# Finding the strain along [110] under uniaxial stress that gives NbAs (I4_1md) a target mean nearest-neighbour distance

We determine the strain along [110] under uniaxial stress at which NbAs (I4_1md) has a mean nearest-neighbour distance of 2.5832 Å. The tolerance is 0.0020 Å. Calculations use PBEsol as implemented in the unnamed code. Calculations are available only at -2.25, -1.5, -0.75 and 0 %.

We begin with -0.75 %, which gives 2.5970 Å.

The current result is too high. It is known that stretching a crystal usually moves its atoms apart. This points to -2.25 %, which yields 2.5705 Å.

Fitting a straight line to the last two points gives roughly -1.53 %. The nearest setting we can use is -1.5 %. It returns 2.5838 Å.

The target, 2.5832 Å, is thus met within the tolerance. In total the search took three runs.